The mean nearest-neighbour distance of crystals of space group Imm2 and a search for a target value

Which of 13 crystals of space group Imm2 has a mean nearest-neighbour distance of 2.917 Å, within 0.040 Å? We calculate the mean nearest-neighbour distance with r2SCAN in VASP, one candidate at a time. The table below gives the known mean atomic mass of each candidate.

```
candidate    mean atomic mass (u)
TiVWN3                      54.11
Zn2HgS3                     71.25
ZrHfTi2NbN5                 52.84
ZrFePbBiO6                  65.92
NaLaHf2O6                   61.49
Co3PdRuSi10                 44.34
BaSrZr2O6                   50.34
Ga5As3P2                    63.53
TaNbAsP                     94.94
CsRbSnI5F                  110.07
Sc2GeTe2Se2                 82.24
RbLaAs                      99.77
Zn3Cu2O5                    40.32
```

Earlier results for crystals of space group Imm2 show that those with a higher mean atomic mass mostly have a larger mean nearest-neighbour distance. We use this to guide the choice.

We begin with Sc2GeTe2Se2 and get 2.702 Å.

The result is too low. We move to a higher mean atomic mass and take TaNbAsP (94.94 u). It gives 2.555 Å.

The result for TaNbAsP moved away from the target. That goes against the rule of thumb. So the mean atomic mass is not all that counts. The search goes on. We are below the target. So we look for a higher mean atomic mass. CsRbSnI5F, at 110.07 u, gives 2.934 Å.

It meets the target within the tolerance. We have found our crystal.